Exercise: choosing among films that contain germanium by ionisation energy

Exercise: which of 10 films that contain germanium has an ionisation energy of 4.729 eV, within 0.100 eV? The ionisation energy is calculated with r2SCAN in VASP 6.6.1, one candidate at a time. The geometries come from an earlier relaxation with another method, LDA. Start from band gap, known for each candidate from earlier calculations.

| candidate | crystal structure | film | band gap (eV) |
|---|---|---|---|
| Si2GeN4(010) | P2_1/m | 7.4 Å | 1.3 |
| GeSnS2(010) | Cm | 5.8 Å | 0.3 |
| Sc2GeTe3Se(010) | Imm2 | 5.7 Å | 0.5 |
| GeO2(0001) | P3_121 | 11.2 Å | 3.8 |
| Ge2Sb2Se5(010) | Cm | 11.2 Å | 0.6 |
| Si3Ge(100) | C2/m | 18.9 Å, H-capped | 1.0 |
| GeS2(10-11) | P3_221 | 8.0 Å | 0.9 |
| Ge5Te4S(010) | Cm | 6.1 Å | 0.5 |
| SiGeO4(100) | Pmn2_1 | 8.3 Å | 1.9 |
| GeSn(10-10) | wurtzite | 11.1 Å, H-capped | 0.8 |

Use the trend found earlier for films that contain germanium: a larger band gap mostly means a higher ionisation energy. Calculating GeSnS2(010) first yields an ionisation energy of 4.239 eV. This is too low, so a crystal with a larger band gap comes next: Ge2Sb2Se5(010), with a band gap of 0.6 eV. It gives 4.532 eV. A straight line through the last two results puts the target at a band gap of about 0.8 eV. Of the crystals left, GeSn(10-10) comes nearest (0.8 eV), and it gives 4.475 eV. The result for GeSn(10-10) moved away from the target, against the rule of thumb, so band gap is not all that counts. The search goes on. To bring the value up, we choose a larger band gap. Si3Ge(100) has 1.0 eV and gives 4.760 eV. This crystal meets the tolerance and ends the search.